# Finding the share of Sb replaced by As at which InSb (zinc blende) reaches a target mean nearest-neighbour distance

At which share of Sb replaced by As does the mean nearest-neighbour distance of InSb (zinc blende) reach 2.69 Å, within 0.01 Å? I answer this with WC calculations in SIESTA 5.4.2. Available settings: 0, 25, 50, 75 and 100 %. Calculations at other settings are not possible.

The first run, at 50 %, gives 2.72 Å. This is too high. A single run does not tell me the direction, so I add a run at 25 % and get 2.75 Å. A straight line through the last two runs reaches the target at about 75 %. The nearest available setting is 75 %, which gives 2.69 Å. This meets the target within the tolerance, which ends the search after three runs.